The search covers 10 crystals that contain bismuth, with the aim of finding a net spin moment per atom of 0.53 μB (tolerance 0.05 μB). Candidates were calculated one after another with PBEsol in Quantum ESPRESSO 7.5.

The volume per atom of each candidate, taken from earlier calculations, is listed below.

```
candidate	volume per atom (Å³)
LiCr4BiO8 (I-4m2)	11.1
MnBi (NiAs type)	21.9
SrFe2Bi2 (I4/mmm)	23.3
Na2Mn2BiAs (P4mm)	22.1
Ti2AlBiO6 (R3)	11.0
La2FeBiO6 (R-3)	14.3
ScFeBi2O6 (R3)	12.9
ScTiAlBiO6 (R3)	11.3
Mg2VBiN4 (I-4m2)	11.1
VPb2BiO6 (P4/mmm)	14.1
```

For crystals that contain bismuth, earlier results indicate that the net spin moment per atom tends to be larger when the volume per atom is larger. This was used to select the next candidate.

For ScTiAlBiO6, the first candidate, the calculated net spin moment per atom is 0.06 μB. Since the value falls short of the target, La2FeBiO6 was taken next because of its larger volume per atom of 14.3 Å³. The result is 0.50 μB. This crystal is the one sought, and the search ends after two runs.